Among 13 crystals that contain tellurium, we look for one whose minimum direct gap lies within 0.040 eV of 1.221 eV. The calculations use GPAW 26.7.0 at the r2SCAN level, one candidate at a time. The crystal structures were relaxed beforehand with r2SCAN+D3(BJ). The table below gives the known mean atomic mass of every candidate.

| candidate | mean atomic mass (u) |
|---|---|
| GaInTeSe (R3m) | 97.8 |
| Ga2TeSe (R3m) | 86.5 |
| BiSbTe2Se (P2/m) | 133.0 |
| Bi2Te3 (R-3m) | 160.2 |
| InTe (P6_3/mmc) | 121.2 |
| W2Mo2Te5S3 (Pm) | 107.8 |
| Hf2TeSeS2 (Pm) | 104.6 |
| Mo2TeSe2S (Pm) | 84.9 |
| Al2Ga6TeSe7 (P3m1) | 72.0 |
| GaIn3Te2Se2 (P3m1) | 103.4 |
| WTeSe (P6_3mc) | 130.1 |
| TeH2O3 (P1) | 29.6 |
| GaTe (P6_3/mmc) | 98.7 |

Among crystals that contain tellurium, a higher mean atomic mass has mostly gone with a smaller minimum direct gap in earlier results. The search uses this to decide which candidate to try.

We begin with GaIn3Te2Se2, which gives 0.425 eV. The last result is short of the target, so the search moves to Al2Ga6TeSe7, which has a lower mean atomic mass (72.0 u). It returns 1.086 eV. As the value falls short of the target, a crystal with a lower mean atomic mass is chosen next. This is TeH2O3, at 29.6 u, and the result is 4.242 eV. After three runs, the workflow stops without finding a suitable crystal. The rule that guided the search, taken together with the values obtained, places the required mean atomic mass between 29.6 u and 72.0 u. No untried candidate lies within that interval. The nearest value came from Al2Ga6TeSe7, with 1.086 eV.